Calculations with GLLB-SC in GPAW 26.7.0 were made for one candidate after another, to find among 11 crystals of space group Cm one with a band gap of 2.45 eV within 0.20 eV. The geometries used here came from an earlier relaxation with PBEsol. The mean atomic mass was already known for every candidate, as listed below.

| candidate | mean atomic mass (u) |
|---|---|
| Cd3PbTe2Se2 | 119.70 |
| Ge2SnSe3 | 83.48 |
| GaAlN2 | 31.18 |
| AsP2N5 | 25.86 |
| YScGaN3 | 40.93 |
| Zn3PbTe2Se2 | 102.06 |
| Cd5HgTe5S | 119.39 |
| Hg3PbTe2Se2 | 152.76 |
| Mg3Pb3Se2S4 | 81.72 |
| GeSnTe2 | 111.63 |
| Si3Ge | 39.22 |

Since earlier results for crystals of space group Cm had mostly paired a higher mean atomic mass with a smaller band gap, this relation was used to pick the next candidate.

The search started with Cd3PbTe2Se2, for which the result was 1.57 eV.

This was too low, so a crystal with a lower mean atomic mass came next: Zn3PbTe2Se2, with 102.06 u. It gave 1.42 eV.

The result for Zn3PbTe2Se2 moved away from the target, against the rule of thumb, so the mean atomic mass was not all that counted. The search went on. A result that low called for a lower mean atomic mass. The next candidate, Mg3Pb3Se2S4, with a mean atomic mass of 81.72 u, gave 1.80 eV.

The linear estimate from the last two results pointed to a mean atomic mass of about 46.93 u, and YScGaN3, whose mean atomic mass was 40.93 u, came closest of the remaining crystals. It gave 2.40 eV.

The result matched the target of 2.45 eV within the tolerance, so this crystal was the one sought.